This search looks for the strain along [001] under uniaxial stress at which the basal-plane product of resistivity and mean free path of AlCo (CsCl type) comes to 19.1 ×10⁻¹⁶ Ω m², within 0.2 ×10⁻¹⁶ Ω m². Each run uses optB86b-vdW in VASP. Only the values -2, -1, +1 and +2 % can be sampled in the calculations.

The first run, at -1 %, gives 16.0 ×10⁻¹⁶ Ω m². The value is too low. A second run, at +1 %, is needed to see which way to go. It gives 17.8 ×10⁻¹⁶ Ω m².

From a straight line through the last two points, the target lies at about +2.4 %. The run at +2 % gives 19.0 ×10⁻¹⁶ Ω m². The value is within the tolerance. No further runs are needed. The search took three runs.